Our aim is to tune the share of As replaced by Sb until the lattice parameter a of GaIn4As5 (Imm2) equals 4.60 Å within 0.02 Å, with every step computed using SevenNet-0 in SevenNet 0.13.0. The settings available for the runs are limited to 0, 40, 60, 80 and 100 %.

At 100 %, the initial run gives a value of 4.63 Å.

With the first setting at the end of the range giving a value that is too high, there is only one direction left in which to look. The search therefore continues with 60 %, which yields 4.47 Å.

Since the runs at 60 % and 100 % bracket the target, we choose 80 %, which lies between them, and obtain 4.55 Å.

The search ends without a suitable setting. The results for the neighbouring settings 80 % and 100 % lie on either side of the target of 4.60 Å, but neither falls within the tolerance. The closer of the two is 100 %, with 4.63 Å, and a straight line between the two results would reach the target at about 92 %.